# Screening crystals that contain nitrogen by effective electron mass

Our aim is a crystal with an effective electron mass of 0.373 mₑ, within 0.080 mₑ, among 11 crystals that contain nitrogen. We calculate candidates one after the other with r2SCAN+D3(BJ) in the unnamed plane-wave code.

The following table collects the minimum direct gap of the candidates from earlier calculations.

\begin{tabular}{lrr}
\hline
candidate & structure & minimum direct gap (eV) \\
\hline
Al2GaB3N6 & P-6m2 & 2.05 \\
YSc2GaN4 & I4/mmm & 0.89 \\
H4CSN2 & P-42\_1m & 4.28 \\
ZnSiN2 & P3m1 & 1.25 \\
B3PN2 & Amm2 & 1.17 \\
Ca6GaN5 & P6\_3/mcm & 1.16 \\
H3C8NOF2 & P2\_1/c & 1.11 \\
AgNO2 & Imm2 & 1.87 \\
SiH22C16Br6N2F2 & P-1 & 2.81 \\
HgH4C3NCl2 & P-1 & 3.05 \\
GaIn4N5 & R-3m & 0.82 \\
\hline
\end{tabular}

The search relies on earlier results for crystals that contain nitrogen, in which a larger minimum direct gap mostly comes with a larger effective electron mass.

We start with H3C8NOF2, which gives 4.090 mₑ.

The result is too high, so we move to a crystal with a smaller minimum direct gap: GaIn4N5, with 0.82 eV. It gives 0.106 mₑ.

A linear estimate from the last two results suggests a minimum direct gap of roughly 0.84 eV. The closest remaining candidate is YSc2GaN4, with 0.89 eV, whose calculation yielded 0.335 mₑ.

This crystal is the one the search looks for, so it ends here.